## The biaxial strain in the (001) plane at which ZnCd3S4 (Pm) reaches a desired volume per atom

This search asks which biaxial strain in the (001) plane gives ZnCd3S4 (Pm) a volume per atom of 23.785 Å³, to within 0.030 Å³. Each step is a Stillinger-Weber calculation in LAMMPS. We can compute the crystal only at -1, -0.5, 0, +0.5 and +1 %.

The first run, at 0 %, gives 23.478 Å³.

The value so far is too low. Since stretching a crystal usually gives it more volume, the next run moves to +0.5 %, which gives 23.640 Å³.

A linear estimate places the target around +0.95 %. We take the nearest setting, +1 %, and obtain 23.801 Å³.

That is within the tolerance, so the search stops here.